# Finding a target ionisation energy among films with (0001) faces that contain oxygen

The task is to find, among 11 films with (0001) faces that contain oxygen, one with an ionisation energy of 5.56 eV, within 0.08 eV. Candidates are calculated one by one with LDA in CP2K 2026.2. From earlier calculations, the band gap is known for every candidate. It is listed below.

```
candidate,crystal structure,film,band gap (eV)
AlCoO3(0001),R-3,8.6 Å,1.251
Cu6Ag2SeO3(0001),–,"12 Å, Se at the surface",0.949
Cu3AgO2(0001),–,"12 Å, O at the surface",0.816
ScAl5O9(0001),–,"13 Å, Sc at the surface",2.481
Cu6Ag2SO3(0001),–,"12 Å, S at the surface",0.973
Al5GaO9(0001),–,"13 Å, Ga at the surface",4.098
Al2O3(0001),–,"13 Å, Al at the surface",5.261
La2O3(0001),P-3m1,12.1 Å,3.954
Ga2O3(0001),R-3c,6.7 Å,3.101
Al5InO9(0001),–,"13 Å, In at the surface",2.225
MgSnO3(0001),R-3,14.1 Å,3.033
```

Earlier results for films with (0001) faces that contain oxygen show a trend. Those with a larger band gap mostly have a higher ionisation energy. This guides the choice.

For AlCoO3(0001), the first candidate, the calculation gives 6.50 eV. Too high. Next comes a crystal with a smaller band gap, Cu3AgO2(0001) (0.816 eV). Result: 5.60 eV. The tolerance is met, so this is the crystal we wanted.